For Sr3Nb2S7 (C2/m), the pressure was sought at which the lattice parameter c equalled 12.664 Å to within 0.006 Å. The lattice parameter c was calculated with PET-MAD-S 1.6 using UPET. The calculations were restricted to 0, 0.5, 1, 1.5 and 2 GPa, and no other settings were available.

The initial setting was 0 GPa, for which 12.774 Å was obtained. The current value was too high, and because pressure usually shortens the lattice parameters, the search turned to the side this implied. At 0.5 GPa the result was 12.742 Å. A linear estimate put the target at approximately 1.72 GPa. The closest setting that could be used was 1.5 GPa, where the result was 12.677 Å. Continuing in the same direction, the next calculation was carried out at 2 GPa and gave 12.645 Å. The search therefore found no suitable setting. Of the two neighbouring settings 1.5 GPa and 2 GPa, whose results lay on either side of the target of 12.664 Å, 1.5 GPa was closer, with 12.677 Å. Linear interpolation gave an estimate of about 1.70 GPa.

All runs from the preceding account are collected in the table below, in chronological order.

| pressure (GPa) | c (Å) |
|---|---|
| 0 | 12.774 |
| 0.5 | 12.742 |
| 1.5 | 12.677 |
| 2 | 12.645 |